At what strain along [001] under uniaxial stress does the mean nearest-neighbour distance of PbTiO3 (P4mm) come to 2.0068 Å, within 0.0005 Å? To find out, calculations were run with PET-OMAD-S in UPET. Calculations are available only at the settings -3.6, -2.4, -1.2 and 0 %.

The initial run is made at 0 % and gives 1.9959 Å. The result of the first run, made at an end of the range, is too low. Only settings on one side are left, and -1.2 % comes next, giving 1.9980 Å. A further step in the same direction is needed, as the target was not yet reached. At -2.4 %, the result is 2.0020 Å. A straight line through the last two runs reaches the target at about -3.8 %. The nearest available setting is -3.6 %, which gives 2.0065 Å. That result is within the tolerance, and the search is complete after four runs.